# A target effective electron mass among crystals that contain nitrogen

Using Quantum ESPRESSO 7.5 and PBEsol, the effective electron mass of 11 crystals that contain nitrogen is calculated one candidate at a time until a value of 0.458 mₑ within 0.030 mₑ is found.

Values of band gap from earlier calculations are available for all candidates. They are given below.

\begin{tabular}{lrr}
\hline
candidate & structure & band gap (eV) \\
\hline
Li2CN2 & I4/mmm & 3.644 \\
Zr2HfSi3N8 & P1 & 2.520 \\
NaN3 & C2/m & 3.912 \\
Sc5BN6 & P3m1 & 1.606 \\
YSc2AlN4 & Pm & 1.556 \\
Al2PN & Pmc2\_1 & 0.487 \\
YAl5N6 & P2/m & 1.845 \\
La3Al3N2O6 & Cm & 2.397 \\
HfNF & half-Heusler & 3.986 \\
Li9P2N & R-3m & 0.945 \\
YAlIn2N4 & Pmm2 & 0.296 \\
\hline
\end{tabular}

The choice is guided by earlier results for crystals that contain nitrogen, in which a larger band gap mostly came with a larger effective electron mass.

The effective electron mass of Sc5BN6, taken first, comes out as 0.412 mₑ.

A larger band gap is sought because the last value is too low. The candidate YAl5N6 (1.845 eV) is taken and gives 0.417 mₑ.

The last two results, joined by a straight line, point to a band gap of about 3.805 eV. The candidate NaN3, with 3.912 eV, lies closest and gives 1.078 mₑ.

As the last value lies above the target, La3Al3N2O6, with a smaller band gap of 2.397 eV, follows. It yields 0.457 mₑ.

The target of 0.458 mₑ is met, so this is the crystal that was looked for.